# Search over share of In replaced by Al for a target band gap in GaInAs2 (Cm)

The aim is to find the share of In replaced by Al at which the band gap of GaInAs2 (Cm) reaches 0.32 eV, within 0.07 eV. This is determined by calculations with r2SCAN in GPAW. The runs are restricted to the settings 0, 33.3, 66.7 and 100 %.

The first setting tested was 33.3 %, giving 0.51 eV. As the result lies above the target and the trend is not yet known, a second point was calculated at 0 %, with the result 0.17 eV. It was found that 0.32 eV falls between the results for 0 % and 33.3 %, which are neighbouring settings, while neither result is within the tolerance. The search was therefore ended without a match. 0 % is the closest, at 0.17 eV. A linear estimate places the target at about 15 %.